At which number of layers does the ionisation energy of WMoS4 (Pmma) come to 5.75 eV, within 0.03 eV? This was determined from PBE+D3(BJ) calculations performed in VASP. Runs are available at 1, 2, 3 and 4 layers and at no other settings.

The first run was performed at 4 layers and gave 5.20 eV. The result at the limiting setting was too low, which left a single direction open for the search. The value obtained with 3 layers was 5.22 eV.

Since the step did not go far enough, the next point was taken beyond it, at 2 layers, giving 5.34 eV. The value moved towards the target without reaching it. A further calculation at 1 layer returned 5.77 eV. With this value inside the tolerance, the search was concluded.

The following table gathers every run mentioned in this section, arranged in the order in which each was made.

```
layers,ionisation energy (eV)
4,5.20
3,5.22
2,5.34
1,5.77
```